### Matching a required maximum zone-centre phonon frequency without LO shift of NbAlN2 (P-3m1) through the biaxial strain in the (0001) plane

I wanted to know at which biaxial strain in the (0001) plane the maximum zone-centre phonon frequency without LO shift of NbAlN2 (P-3m1) would come to 737.1 cm⁻¹, within 4.0 cm⁻¹. This was worked out with r2SCAN calculations in the unnamed code. For this question, the available settings were -2.4, -1.2, 0, +1.2 and +2.4 %, and each run used one of these values.

The search began at 0 %, with a result of 718.9 cm⁻¹. The value was below the target. Since one run could not show the direction, a second run was made at +1.2 %, which gave 701.3 cm⁻¹. The last two runs, joined by a straight line, pointed to about -1.2 %. Since the nearest available setting was -1.2 %, the run was made there. It gave 736.5 cm⁻¹. This was close enough to 737.1 cm⁻¹: -1.2 % gave 736.5 cm⁻¹, and the search was finished after three runs.

The runs were recorded in the table below in the same order as they were made.

| strain (%) | max. phonon at Γ, no LO shift (cm⁻¹) |
|---|---|
| 0 | 718.9 |
| 1.2 | 701.3 |
| -1.2 | 736.5 |